This search asks at which biaxial strain in the (001) plane Na3NbO8 (I-42m) reaches a density of 3.026 g/cm³, within 0.006 g/cm³. GPAW 26.7.0 with PBE supplies the values. Only the settings -2, -1, 0, +1 and +2 % are available for a run, and the search stays within them.

At 0 %, the first calculation yields 3.074 g/cm³.

The current result is too high. Since stretching a crystal usually lowers its density, the next run moves to +1 %, which gives 3.045 g/cm³.

A linear estimate gives about +1.7 %. Since +2 % is the nearest available setting, we run it and get 3.015 g/cm³.

Since 3.026 g/cm³ falls between the results of the adjacent settings +1 % and +2 %, and both lie outside the tolerance, no setting succeeds. The nearest is +2 % with 3.015 g/cm³. A linear estimate puts the target at roughly +1.6 %.

The following table collects all the runs from this section in the order of calculation.

```
strain (%)  density (g/cm³)
0                     3.074
1                     3.045
2                     3.015
```